This section reports on a search among 11 crystals that contain tantalum for one with a volume per atom of 15.188 Å³, with a tolerance of 0.200 Å³. Each candidate is calculated in turn with r2SCAN in the unnamed plane-wave code. The search can draw on the mean atomic mass, which is known for each candidate and listed below.

| candidate | mean atomic mass (u) |
|---|---|
| TaW7 (Im-3m) | 183.48 |
| TaNbVC2 (R3m) | 69.76 |
| Ta2CN (P3m1) | 96.98 |
| TaAlCoIr (P4mm) | 114.77 |
| CsLiTa2O6 (Fm-3m) | 59.77 |
| TiTaNb2N4 (P3m1) | 58.83 |
| TaNi2 (I4/mmm) | 99.45 |
| TaRuN (P4/nmm) | 98.68 |
| ZrTaIr2Si2 (Pmn2_1) | 118.80 |
| NaTaO2 (P6_3/mmc) | 58.98 |
| Ta5NbO15 (P1) | 58.94 |

Among crystals that contain tantalum, earlier results indicate that a higher mean atomic mass mostly goes with a larger volume per atom. The selection of candidates is guided accordingly.

The search started from Ta5NbO15, for which the calculated volume per atom is 12.789 Å³. Since the value falls short of the target, the next candidate was chosen with a higher mean atomic mass. This is TaAlCoIr, at 114.77 u, and the result was 13.637 Å³. The last result is too low, so a crystal with a higher mean atomic mass was taken next: ZrTaIr2Si2, with a mean atomic mass of 118.80 u. It gave 15.308 Å³. The result matches the target of 15.188 Å³, so this is the crystal that was looked for.